To determine the biaxial strain in the (0001) plane that gives Ru (hcp) a maximum zone-centre phonon frequency without LO shift of 324 cm⁻¹ (within 1 cm⁻¹), I performed calculations with EAM in LAMMPS. The available data are limited to the settings -3, -2, -1 and 0 %.

The first run, at 0 %, gives 318 cm⁻¹. I began at one end of the range of settings, and the result there was too low. All remaining candidates lie on the opposite side, so the second run uses -1 %. It gives 325 cm⁻¹. This meets the target of 324 cm⁻¹ within the tolerance, which concludes the search. By interpolation, the setting that gives exactly 324 cm⁻¹ lies near -0.86 %.